At what pressure does the band gap of RuO4 (C2/c) come to 3.248 eV, within 0.020 eV? To find out, we ran HSE06@PBE calculations in GPAW at several settings. The geometries were taken from an earlier relaxation with r2SCAN+D3(BJ). Runs are only possible at the following settings: 0, 2, 4, 6 and 8 GPa.

At 0 GPa, the first calculation yields 3.700 eV. Since the extreme setting we began with gave a value that was too high, the search could only proceed in one direction. Running 2 GPa next gave 3.542 eV.

A straight line through the last two runs reaches the target at about 5.7 GPa. The nearest available setting is 6 GPa, and it gives 3.338 eV. The linear estimate from the last two runs is about 7.8 GPa. The closest setting we can use is 8 GPa, which yields 3.252 eV. This lies within the tolerance of the target, so the search ends here, after four runs.